Target: minimum direct gap of 5.08 eV, tolerance 0.10 eV, among 9 crystals that contain tin. Minimum direct gap is computed per candidate, using PBE0@PBE in GPAW 26.7.0. All structures were relaxed with PBEsol before these calculations. Known mean atomic mass for each candidate:

| candidate | structure | mean atomic mass (u) |
|---|---|---|
| Cs2SnPbI6 | P4/m | 135 |
| SnTeO4 | Cmmm | 52 |
| GeSn5N8 | R-3m | 56 |
| Si7Ge8Sn | P-4m2 | 56 |
| Sn2P2O7 | P2_1/c | 37 |
| SnSiO4 | P2_1 | 35 |
| Hf2SiSnO8 | I-4m2 | 53 |
| CsRbSnCl6 | F-43m | 61 |
| MgSnO3 | R3c | 38 |

Earlier results for crystals that contain tin show that a higher mean atomic mass mostly comes with a smaller minimum direct gap. This guides the choice of candidate.

1. Starting point SnTeO4, result 3.44 eV.
2. This lies below the target. A crystal with a lower mean atomic mass is tried next: SnSiO4, at 35 u. The result is 5.14 eV.

That matches the target of 5.08 eV, so this crystal is the answer. Search closed after two runs.